The question here is at which thickness of a film with (110) faces the work function of RuSi (CsCl type) reaches 4.73 eV, within 0.01 eV, and we answer it with RPBE calculations in GPAW. The starting point is a set of structures relaxed with PBEsol, a different method from the one behind these results. Keep in mind, though, that runs are possible at 4.1, 6.2, 8.2 and 10.3 Å and nowhere in between.

Beginning at 4.1 Å, the result is 4.66 eV. An extreme setting was tried first, and its value is too low. The search therefore moves to the remaining side, starting with 8.2 Å, which yields 4.76 eV.

The target is somewhere between 4.1 Å and 8.2 Å. We pick 6.2 Å, which lies between them, and that gives 4.73 eV. That is close enough, and with three runs made the search is finished.